## The density of states near the Fermi level of crystals of space group P3m1 that contain nickel and the choice of a candidate

Calculations with PBEsol in the unnamed plane-wave code are made for one candidate after another, to find which of 14 crystals of space group P3m1 that contain nickel has a density of states near the Fermi level of 1.25 states/eV per atom within 0.04 states/eV per atom. Earlier calculations give the volume per atom of each candidate, listed below.

| candidate | volume per atom (Å³) |
|---|---|
| Co2Ni2PdPt | 12.18 |
| Al6CoNiCu2 | 13.89 |
| NiCuRu2 | 12.37 |
| AlNiRu | 12.60 |
| In3NiCu | 17.95 |
| MnFeNi | 10.18 |
| CoNiPd | 12.03 |
| In2Ni2Au | 16.58 |
| MnCo5Ni4 | 10.33 |
| CoNi2Mo2Si4 | 13.73 |
| AlNiRh | 12.64 |
| Al3CoNiRu | 12.08 |
| Al3NiAg | 15.30 |
| InNiCu | 14.58 |

Earlier results for crystals of space group P3m1 that contain nickel show that those with a larger volume per atom mostly have a lower density of states near the Fermi level. This guides the choice of candidates.

1. Starting with CoNi2Mo2Si4, the result is 0.46 states/eV per atom.
2. The result falls short of the target, so the search turns to a smaller volume per atom. With MnFeNi, whose volume per atom is 10.18 Å³, the value is 1.28 states/eV per atom.

This crystal is the one sought, and the search ends here.